**Determination of the strain along [100] under uniaxial stress that gives BaAgSeF (P4/nmm) a specified band gap**

For BaAgSeF (P4/nmm), the strain along [100] under uniaxial stress is varied until the calculated band gap equals 2.206 eV within 0.005 eV. All runs use HSE06 in the unnamed plane-wave code. Only the following settings can be evaluated: 0, +1, +2 and +3 %.

The search begins at 0 %, which gives 2.240 eV. With the first run at the limit of the range giving too high a value, the remaining settings all lie on one side of it. Of these, +1 % is taken next. The result is 2.208 eV. The result agrees with the target of 2.206 eV within the tolerance, so no further runs are needed.